# Screening crystals of four elements for a target effective electron mass

The question is which of 10 crystals of four elements has an effective electron mass of 0.19 mₑ, within 0.01 mₑ. I calculate the effective electron mass with PBEsol in VASP, one candidate at a time.

The candidates and their band gaps, taken from earlier calculations, are listed below.

| candidate | structure | band gap (eV) |
|---|---|---|
| Al4GaB7N12 | P3m1 | 2.732 |
| CsRbSnBr6 | F-43m | 1.190 |
| AlGa2BN4 | R3m | 2.817 |
| Al3GaIn4P8 | P3m1 | 1.265 |
| YSc2Ga3N6 | P3m1 | 0.694 |
| VIn2PO8 | Amm2 | 2.791 |
| Ge2SnCO8 | Cmm2 | 0.783 |
| BaSrIn2As2 | Pm | 0.311 |
| LuScIn2N4 | P2/m | 1.657 |
| HfSi2GeO8 | I-4m2 | 1.613 |

My choice follows a trend from earlier results for crystals of four elements: a larger band gap mostly means a larger effective electron mass. First run: LuScIn2N4, giving 0.23 mₑ. Above the target, so next comes Al3GaIn4P8, whose band gap is smaller at 1.265 eV. It gives 0.18 mₑ. That matches the target of 0.19 mₑ, and the search ends after two runs.